For BaCaTi2O6 (P4mm), I look for the biaxial strain in the (001) plane at which the band gap comes to 1.624 eV, within 0.003 eV, using PBE in Quantum ESPRESSO. I can run the calculations at -3, -1.5, 0, +1.5 and +3 % and at no other settings.

The first result, at -1.5 %, is 1.617 eV.

The value lies below the target. To find the direction, I add a run at 0 %, which gives 1.634 eV. Although 1.624 eV falls between the results for the neighbouring settings -1.5 % and 0 %, neither of them comes within the tolerance, so the search ends without a match. Of the two, -1.5 % comes closest with 1.617 eV, and interpolating linearly between them puts the target near -0.9 %.